Searching crystals that contain tantalum for a target band gap

Out of 12 crystals that contain tantalum, we look for one with a band gap of 2.38 eV, within 0.20 eV, and compute the band gap one candidate at a time with PBE0 in VASP. The geometry comes from another method: we relax each crystal structure with PBEsol before computing anything else.

We start with what we have, the mean atomic mass of every candidate:

| candidate | structure | mean atomic mass (u) |
|---|---|---|
| Sr2TaAlO6 | R-3 | 48 |
| Ca3Ta4SnO14 | R-3m | 54 |
| Sr2TaInO6 | Fm-3m | 57 |
| Li2TaNbO6 | C2/m | 38 |
| LuSc2TaO7 | C222_1 | 51 |
| TaAlO4 | I-4m2 | 45 |
| Ta2Sn2O7 | Fd-3m | 65 |
| TaNb3Bi2As2 | Cm | 128 |
| TaFeSb | half-Heusler | 120 |
| Sr2ScTaO6 | C2/c | 50 |
| TaNbTe8 | P422 | 129 |
| LuTaO4 | I-4m2 | 70 |

If we look at earlier results for crystals that contain tantalum, a higher mean atomic mass mostly comes with a smaller band gap. We choose the next candidate with that in mind.

Our first calculation, for LuTaO4, gives a band gap of 4.81 eV. The result is above the target, so we go for a higher mean atomic mass. With TaFeSb, at 120 u, we get 2.31 eV. Here we find it: this is the crystal we are after.